Using VASP with PBE, density is calculated candidate by candidate to find which of 10 crystals that contain silicon reaches 7.580 g/cm³ within 0.200 g/cm³. The mean atomic mass of each candidate is already known and listed below.

| candidate | structure | mean atomic mass (u) |
|---|---|---|
| Si3Ge | Cu3Au type | 39.2 |
| Si2Sn | P3m1 | 58.3 |
| Ba3TaGa3Si2O14 | P321 | 47.1 |
| SiO2 | P3_121 | 20.0 |
| Al3NiSi | P4mm | 33.5 |
| Mg3Si2N | P-4m2 | 23.8 |
| Si3B4 | P-6 | 18.2 |
| Mo3Si | Im-3m | 79.0 |
| NiSi | R-3m | 43.4 |
| Co2Si | I4/mmm | 48.7 |

The choice of candidates relies on a trend from earlier results for crystals that contain silicon: a higher mean atomic mass mostly goes with a higher density.

Starting with NiSi yields 6.233 g/cm³.

A higher mean atomic mass is needed, and Si2Sn (58.3 u) is calculated next, returning 3.829 g/cm³.

This departure for Si2Sn shows that mean atomic mass does not fully determine the outcome. We continue with the remaining candidates. Since the value is too low, Mo3Si is tried next, having a higher mean atomic mass of 79.0 u. It yields 7.683 g/cm³.

This identifies the crystal sought, which concludes the search.